### The density of crystals with the cubic Laves structure: a targeted search

Among 13 crystals with the cubic Laves structure, we seek one whose density equals 11.6 g/cm³ within 0.4 g/cm³. The density is computed with PBE in VASP 6.6.1, for a single candidate per run.

Before the search, the mean atomic mass of each candidate is available. The values are these:

```
candidate,mean atomic mass (u)
ZrMo2,94
TlOs2,195
La2Os,156
YZn2,73
Co2Bi,109
Hf2Ru,153
Cs2B,92
Zn2Sb,84
MnRh2,87
Na2Zr,46
NaIn2,84
HfPb2,198
Mo2Br,91
```

The choice is guided by earlier results for crystals with the cubic Laves structure. In those, crystals with a higher mean atomic mass mostly show a higher density.

Run 1: MnRh2, which gives 9.3 g/cm³. We are below the target and go to a higher mean atomic mass: the calculation for Co2Bi, with a mean atomic mass of 109 u, yields 11.2 g/cm³. Hence this crystal is the one we set out to find, and the search ends.